Determination of the biaxial strain in the (001) plane that gives TaAgO3 (cubic perovskite) the required mean nearest-neighbour distance

Calculations with PBEsol in GPAW 26.7.0 are carried out at several settings of biaxial strain in the (001) plane in order to determine where the mean nearest-neighbour distance of TaAgO3 (cubic perovskite) reaches 2.162 Å, within 0.002 Å. Calculations are available only at the following settings: 0, +1.5, +3 and +4.5 %.

Starting at 0 %, the value obtained is 2.143 Å. At this stage the result is too low. It is known that stretching a crystal usually moves its atoms apart. The search therefore moves to +1.5 %, where the calculated value is 2.152 Å.

A linear estimate based on the last two results places the target near +3.2 %. The run is made at the closest available setting, +3 %, and yields 2.162 Å. As this lies within the tolerance, the search terminates here.